At what shear strain between [110] and [001] does the mean nearest-neighbour distance of Na (bcc) come to 3.648 Å, give or take 0.006 Å? This search answers the question with RPBE calculations run in SIESTA 5.4.2. Runs are available at 0, +2.25, +4.5 and +6.75 % and at no other settings.

The search opens with a run at 0 %, which gives 3.687 Å. With the first run at a limit of the range and its value too high, the remaining choices all lie on one side. The run at +2.25 % yields 3.648 Å. This is within the tolerance, so the search is complete.